## Screening crystals of the NiAs type for a target density

A density of 3.688 g/cm³, with a tolerance of 0.400 g/cm³, is to be found among 14 crystals of the NiAs type. Each candidate is calculated separately with PBE in the unnamed code.

The known values of mean atomic mass for all candidates are given in the following table.

```
candidate,mean atomic mass (u)
WSb,153
NaH,12
CaO,28
ZnO,41
NbMn,74
MgW,104
NiO,37
BaS,85
TiTe,88
TiC,30
RbBr,83
CoSi,44
KF,29
WSe,131
```

Previous results on crystals of the NiAs type were used as a guide. For these, a higher mean atomic mass has mostly been accompanied by a higher density. For NbMn, taken as the first candidate, 7.735 g/cm³ is obtained. The value is too high. A candidate with a lower mean atomic mass, KF at 29 u, was calculated next and yields 2.415 g/cm³. The linear estimate based on the last two points gives a mean atomic mass of about 40 u. Among the candidates not yet calculated, ZnO is closest at 41 u. It gives 6.568 g/cm³. From a straight line through the two most recent results, a mean atomic mass of about 33 u is expected to meet the target. TiC, with 30 u, is nearest among those left and yields 4.893 g/cm³. The search is concluded without a match. Based on the results so far and the selection rule used, the sought crystal should have a mean atomic mass between 29 u and 30 u, but none of the untried candidates falls in that range. The closest result, 4.893 g/cm³, was obtained for TiC.